**The elastic constant C33 of crystals of space group P3m1 that contain palladium and the search for a target value**

The task was to find which of 10 crystals of space group P3m1 that contain palladium had an elastic constant C33 of 320.1 GPa, within 8.0 GPa. The elastic constant C33 was calculated with PET-OMat-S in UPET for one candidate at a time. The following table gives the formation energy of the candidates, which had been calculated earlier.

<table>
<tr><th>candidate</th><th>formation energy (eV/atom)</th></tr>
<tr><td>Cu5Pd4Sn3</td><td>-0.2457</td></tr>
<tr><td>AuPdSn2</td><td>-0.3492</td></tr>
<tr><td>AgAuPdSn</td><td>0.0263</td></tr>
<tr><td>Pd2Ir2SiGe</td><td>-0.3333</td></tr>
<tr><td>Co2Ni2CuPd</td><td>0.0777</td></tr>
<tr><td>Au3PdSn</td><td>-0.1483</td></tr>
<tr><td>NiAuPd2</td><td>0.0495</td></tr>
<tr><td>NiPdGe</td><td>-0.2986</td></tr>
<tr><td>NiPd2WSi2</td><td>-0.2221</td></tr>
<tr><td>Co7Pd2Sn3</td><td>0.0238</td></tr>
</table>

Earlier results showed a trend for crystals of space group P3m1 that contain palladium: those with a higher formation energy mostly had a higher elastic constant C33. This guided which candidate was tried. I started with AgAuPdSn, which gave 120.8 GPa. The value was too low. The next candidate therefore had a higher formation energy: Co2Ni2CuPd, with 0.0777 eV/atom, which gave 315.9 GPa. This crystal was therefore the one sought, found after two runs.